Setting the transverse strain of Tl2CdGeTe4 (I-42m) by varying the strain along [001] under uniaxial stress

The aim here is to find the strain along [001] under uniaxial stress at which the transverse strain of Tl2CdGeTe4 (I-42m) comes to −0.479 %, within 0.060 %. Each step is a PBEsol calculation run in VASP 6.6.1. Since calculations could be done at -2, -1, +1 and +2 % only, the question must be answered among these values.

The first run, at −2 %, gives 0.649 %. The value so far is too high. Since a crystal that is stretched in one direction usually shrinks across it, the next setting to try is +1 %, which gives −0.308 %.

From a straight line through the two latest points, the target should lie at roughly +1.5 %. A run at +2 %, the nearest setting to this, yields −0.606 %. Neither +1 % nor +2 % gives a result within the tolerance, although −0.479 % lies between their results and the two are adjacent settings. The best we can report is +2 %, with −0.606 %. A linear estimate places the target near +1.6 %.

The runs described above are listed below in the order in which they were carried out.

| strain (%) | transverse strain (%) |
|---|---|
| −2 | 0.649 |
| 1 | −0.308 |
| 2 | −0.606 |